### Search over biaxial strain in the (010) plane for a target minimum direct gap in In2SiGeO7 (Cm)

Below, the biaxial strain in the (010) plane is varied for In2SiGeO7 (Cm) until its minimum direct gap lies within 0.02 eV of 2.85 eV. The calculations were done in VASP with RPBE+D3. Before these calculations, all structures had been relaxed with PBEsol. Keep in mind that runs exist for -2, -1, 0, +1 and +2 % only.

A first calculation at 0 % yields 2.71 eV. This value is too low. With only one run we cannot tell in which direction to move, so we try +2 % next and get 2.55 eV. A straight line through the two latest points meets the target at roughly -1.8 %, so the next run is at the nearest available setting, -2 %. It yields 2.86 eV. The result lies within the tolerance, and no further runs are needed.